Finding the thickness of a film with (110) faces that gives ZrHfC2 (P4/mmm) a target work function

I wanted to find the thickness of a film with (110) faces at which the work function of ZrHfC2 (P4/mmm) reaches 3.273 eV, within 0.060 eV, using LDA calculations in GPAW 26.7.0. Only the settings 4.6, 6.9, 9.2 and 11.5 Å are open to me for calculations.

At 6.9 Å, the first result was 4.114 eV. With the value too high and only one run done, I chose 9.2 Å as a probe. It gave 4.278 eV. The last step went the wrong way, so I ran 4.6 Å, on the other side. It gave 3.278 eV. The result lies within the tolerance of the target, so no further runs are needed.